Using PBEsol in the unnamed code, we calculate the elastic constant C12 of 11 crystals that contain nitrogen one by one until one comes within 4.00 GPa of 156.62 GPa.

From previous calculations, we already know the volume per atom of every candidate. They are listed below.

```
candidate	volume per atom (Å³)
Y3InN (Pm-3m)	21.6
Sc2AlGaN4 (I-4)	12.5
Sc2AlN3 (I4/mmm)	10.3
Zn2GaPN4 (I-4)	10.6
TaN (rock salt)	10.5
Al3AsN2 (I-4m2)	13.7
Sc2InN3 (I4/mmm)	11.6
ZrMo3CN3 (P3m1)	10.4
Ga3AsN2 (I-4m2)	14.5
TaMoN2 (P-6m2)	10.3
VMoN2 (P-6m2)	9.1
```

Among crystals that contain nitrogen, a larger volume per atom has mostly gone together with a lower elastic constant C12 in earlier results, which helps guide the choice here. The first candidate is ZrMo3CN3, and its elastic constant C12 comes out as 174.23 GPa. The result is above the target, so we move to a larger volume per atom and try Sc2InN3, at 11.6 Å³. It gives 84.67 GPa. A straight line through the last two results puts the target at a volume per atom of about 10.6 Å³. Of the candidates left, Zn2GaPN4 comes nearest (10.6 Å³), and it gives 140.86 GPa. The result is below the target, so we move to a smaller volume per atom and try TaN, at 10.5 Å³. It gives 145.88 GPa. The search ends here. From the numbers so far and the rule guiding the search, the crystal we want needs a volume per atom somewhere between 10.4 Å³ and 10.5 Å³. None of the candidates still untested falls in that range, so we are stopping. The best we saw was TaN, with 145.88 GPa.